# The biaxial strain in the (0001) plane at which HfSiC2 (R3m) reaches the wanted band gap

To find the biaxial strain in the (0001) plane at which HfSiC2 (R3m) has a band gap of 0.990 eV (within 0.010 eV), I did a series of PBEsol runs with Quantum ESPRESSO 7.5. I should mention that I'm limited to -3, -1.5, 0, +1.5 and +3 %, and runs at any other setting aren't possible.

The first run, at 0 %, gave 0.856 eV. Too low, then, though from one point there's no telling which way to go. I therefore did a second run at −1.5 %, which came out at 0.797 eV. Drawing a straight line through the last two results gives about +3.4 % for the target. The closest setting I could use was +3 %, and there the result was 0.993 eV. That falls within the tolerance, so no further runs were needed.

I've listed every run below in the order it was carried out.

| strain (%) | band gap (eV) |
|---|---|
| 0 | 0.856 |
| −1.5 | 0.797 |
| 3 | 0.993 |